**Finding the thickness of a film with (100) faces that gives VO2 (rutile) a chosen mean nearest-neighbour distance**

The target is a mean nearest-neighbour distance of 1.805 Å for VO2 (rutile), within 0.003 Å, and the variable to adjust is the thickness of a film with (100) faces. Each run was a calculation with PBE in GPAW. Only a fixed set of settings was available for the calculations, namely 4.6, 6.9, 9.2 and 11.5 Å, so the answer has to be one of these.

The first run, at 11.5 Å, gives 1.862 Å. The first run used the setting at one end of the available range, and the value it gave was too high. This meant that only the settings on one side of it were left to try, so the next run used 6.9 Å, which gave 1.845 Å. Since the last step did not go far enough, the next run was at 4.6 Å, further on. The result is 1.806 Å. The result at 4.6 Å, 1.806 Å, meets the target of 1.805 Å, and the search was complete after three runs.